The biaxial strain in the (0001) plane required for a given maximum atomic spin moment of VAlO3 (R-3)

This entry determines the biaxial strain in the (0001) plane at which VAlO3 (R-3) attains a maximum atomic spin moment of 1.594 μB, within a tolerance of 0.004 μB. The calculations use PBE and were run in FLEUR MaX-R8.1. Before these calculations, the structures were relaxed with a different method, PBEsol. It should be understood that results can be obtained solely at -4.5, -3, -1.5 and 0 %.

Starting at 0 %, one obtains 1.605 μB.

The search began at a setting at the edge of the range, where the value proved too high. This leaves settings on a single side, of which -1.5 % comes next. Its result is 1.596 μB.

It agrees with the target of 1.594 μB within the tolerance, which concludes the search.